At which pressure does AlN (wurtzite) reach a minimum direct gap of 5.78 eV, within 0.04 eV? Runs with HSE06@PBE in GPAW answer this. Structures were relaxed beforehand with PBEsol. Only 0, 5, 10, 15 and 20 GPa are open for calculation.

Run 1: 0 GPa, result 5.54 eV. Run one sat at the edge of the available settings and came out too low. With one side left to search, 5 GPa is next. Result: 5.77 eV. Close enough to the target of 5.78 eV. Search finished.